Which of 12 films that contain carbon has an electron affinity of 2.1 eV, within 0.1 eV? We calculate the electron affinity one candidate at a time with PBE in GPAW 26.7.0.

Here is the band gap of each candidate, as found in earlier calculations.

```json
[
  {"candidate": "TiSiC2(11-20)", "crystal structure": "P3m1", "film": "9.7 Å", "band gap (eV)": 0.94},
  {"candidate": "Si2GeC(010)", "crystal structure": "Cm", "film": "3.4 Å", "band gap (eV)": 0.83},
  {"candidate": "Si2C(100)", "crystal structure": "Imm2", "film": "6.4 Å", "band gap (eV)": 0.33},
  {"candidate": "VGaC2(10-10)", "crystal structure": "P6_3mc", "film": "5.7 Å", "band gap (eV)": 0.60},
  {"candidate": "HfSiC2(11-20)", "crystal structure": "P3m1", "film": "6.7 Å", "band gap (eV)": 0.99},
  {"candidate": "Al4TeSeC2(11-20)", "crystal structure": "–", "film": "7 Å, Se at the surface", "band gap (eV)": 0.95},
  {"candidate": "SiGe2C(11-20)", "crystal structure": "P3m1", "film": "7.2 Å", "band gap (eV)": 0.21},
  {"candidate": "Na2PtC2(11-20)", "crystal structure": "P-3m1", "film": "4.5 Å", "band gap (eV)": 0.84},
  {"candidate": "Ca4TeCI2(010)", "crystal structure": "C2/m", "film": "10.4 Å", "band gap (eV)": 0.55},
  {"candidate": "SiC(11-20)", "crystal structure": "wurtzite", "film": "7.7 Å, H-capped", "band gap (eV)": 3.08},
  {"candidate": "Si3GeSn2C4(11-20)", "crystal structure": "P3m1", "film": "3.4 Å", "band gap (eV)": 0.89},
  {"candidate": "BaCO3(11-20)", "crystal structure": "R3m", "film": "10.8 Å", "band gap (eV)": 3.88}
]
```

For films that contain carbon, earlier results suggest a simple guide: a larger band gap usually comes with a smaller electron affinity.

The first candidate is Si2GeC(010), with an electron affinity of 4.0 eV. We need to come down, so we try a larger band gap: SiC(11-20) at 3.08 eV, which gives 2.1 eV. This is close enough, so the search ends with this crystal after two runs.